Finding the pressure at which LiF (rock salt) has the mean nearest-neighbour distance we want

Take LiF (rock salt). We change its pressure until the mean nearest-neighbour distance is 1.9835 Å, within 0.0020 Å. The calculations are PBE+D3, done in SIESTA. There are runs at 0, 1.5, 3, 4.5 and 6 GPa. Those are the only settings we can use.

Start with 6 GPa. The value comes out at 1.9626 Å. The value came out too low. What we know is that pressure usually brings the atoms closer together. So 4.5 GPa is the sensible next step. It gives 1.9733 Å.

Use the last two points for a linear estimate. That gives about 3.1 GPa. The available setting nearest to it is 3 GPa, with 1.9841 Å. That is close enough to the target. The search took three runs.

Every run described above is in the next table. The rows follow the order of the runs.

```
pressure (GPa)  mean nearest-neighbour distance (Å)
6                                            1.9626
4.5                                          1.9733
3                                            1.9841
```